## Finding a crystal of chosen change in volume per atom among point defects in crystals that contain carbon

One candidate at a time, the change in volume per atom of 11 point defects in crystals that contain carbon is calculated with r2SCAN in VASP until one comes to -1.47 % within 0.20 %. Below is the distance to the site's neighbours of each candidate, taken from earlier calculations.

```
candidate   crystal structure                      defect  mean distance to neighbours (Å)
TiSiC2                 P6_3mc   V-doped, cell of 32 atoms                             1.94
TiNb3Al2C2               P3m1   P-doped, cell of 32 atoms                             2.32
Hf4CN3                   C2/m                    6.25% Zr                             2.31
Hf5TaCN5                 P3m1   P-doped, cell of 48 atoms                             2.40
Nb2PC                P6_3/mmc   S-doped, cell of 32 atoms                             2.61
AlW3C2               P6_3/mmc                    16.7% Cr                             1.92
YC2                    I4/mmm  Lu-doped, cell of 24 atoms                             2.60
Na2MgC2O6                 R-3  Hg-doped, cell of 44 atoms                             2.67
Hf2TaNbC4                C2/m                       25% Y                             2.41
Ti2TaSi3C6               P3m1                     16.7% N                             1.98
Si3Ge5C2                   Cm                      20% Sb                             2.63
```

Among point defects in crystals that contain carbon, a larger distance to the site's neighbours has mostly gone with a larger change in volume per atom in earlier results. The choice follows this.

Candidate one is Si3Ge5C2 with 20% Sb: 5.20 %. Too high, so the search moves to a smaller distance to the site's neighbours and takes AlW3C2 with 16.7% Cr, with 1.92 Å. The result is -2.66 %. By a linear estimate, the target corresponds to a distance to the site's neighbours of about 2.03 Å. Of the remaining candidates, Ti2TaSi3C6 with 16.7% N is closest at 1.98 Å. Its result is -1.41 %. The result is close enough to the target, and the search among crystals stops here.